Finding the biaxial strain in the (010) plane that gives Si4Ge5Sn (Cm) a chosen density

Using CP2K with PBE, we search for the biaxial strain in the (010) plane giving Si4Ge5Sn (Cm) a density of 3.962 g/cm³, within 0.010 g/cm³. We can run at 0, +1.2, +2.4 and +3.6 % only.

A first run at +2.4 % returns 4.039 g/cm³.

The value so far is too high. Since stretching a crystal usually lowers its density, the next run uses +3.6 %, which gives 3.962 g/cm³.

Since this falls within the tolerance, no further run is needed.